We want to find which of 11 films that contain tungsten has a surface energy of 3.036 J/m², within 0.060 J/m². We calculate the surface energy for one candidate at a time with MACE-MPA-0 in MACE. Each candidate's mean nearest-neighbour distance is known from earlier calculations. The values are as follows.

| candidate | crystal structure | film | mean nearest-neighbour distance (Å) |
|---|---|---|---|
| W2MoSi6(010) | Fmmm | 7.9 Å | 2.5653 |
| Ta3WN4(100) | Imm2 | 5.8 Å | 2.0738 |
| W3Mo4(110) | C2/m | 8.6 Å | 2.6664 |
| AlWN2(11-20) | P3m1 | 4.5 Å | 1.8995 |
| TaW2Mo3(010) | Cmm2 | 4.5 Å | 2.6506 |
| W2Mo(001) | Fmmm | 13.5 Å | 2.7197 |
| Co2W2BAs(100) | Pmn2_1 | 6.8 Å | 2.1921 |
| NbWSi3Ge(010) | Amm2 | 6.9 Å | 2.5887 |
| WP(11-20) | WC type | 11.2 Å | 2.4286 |
| WMo2(0001) | CdI2 type | 5.4 Å | 2.5415 |
| FeCo2WP2(100) | Pmn2_1 | 5.4 Å | 2.2493 |

The choice follows a trend from earlier results. In films that contain tungsten, the surface energy is mostly higher when the mean nearest-neighbour distance is larger. The first candidate is TaW2Mo3(010), and its surface energy is 2.751 J/m². Because the result is too low, we move to a larger mean nearest-neighbour distance and choose W2Mo(001) (2.7197 Å). Its result is 3.179 J/m². The last two results suggest, by a straight line, a mean nearest-neighbour distance of about 2.6966 Å for the target. Among the candidates left, W3Mo4(110) (2.6664 Å) is nearest, and its result is 3.172 J/m². For the target of 3.036 J/m², the rule and the results so far narrow the mean nearest-neighbour distance to the range between 2.6506 Å and 2.6664 Å. None of the remaining candidates lies in that range, so the search finds no crystal. W3Mo4(110)'s value of 3.172 J/m² is the closest I obtain.